Target: a band gap of 3.80 eV ± 0.20 eV, among 10 crystals that contain lanthanum. Each band gap is calculated individually with rVV10 in Quantum ESPRESSO. Structure relaxation was done earlier, with PBEsol. The candidates and their known mean atomic masses are listed here.

```
candidate,structure,mean atomic mass (u)
LaIrSi3,I4mm,83.08
LaYO3,P-3m1,55.16
LaAlO3,Imma,42.78
LaCuS2,P2_1/c,66.64
KLaTe2,R-3m,108.30
KLaS2,R-3m,60.53
LaBiO3,R3c,79.18
LaRhSi3,I4mm,65.22
Cs2NaLaCl6,Fm-3m,64.04
CsLaTe2,R-3m,131.75
```

In earlier results for crystals that contain lanthanum, the band gap is mostly smaller where the mean atomic mass is higher. The search relies on this within these crystals.

1. We start with CsLaTe2. Its band gap comes out as 1.41 eV.
2. Too low. The next candidate, KLaTe2, has a lower mean atomic mass of 108.30 u and gives 1.47 eV.
3. Below the target, so the search turns to a lower mean atomic mass. LaCuS2, at 66.64 u, yields 1.26 eV.
4. LaCuS2 goes against the rule of thumb: its result is further from the target, so other factors besides the mean atomic mass matter. Since the value is too low, we choose LaYO3, whose mean atomic mass is lower at 55.16 u. The result is 3.86 eV.

This is the crystal the search was looking for.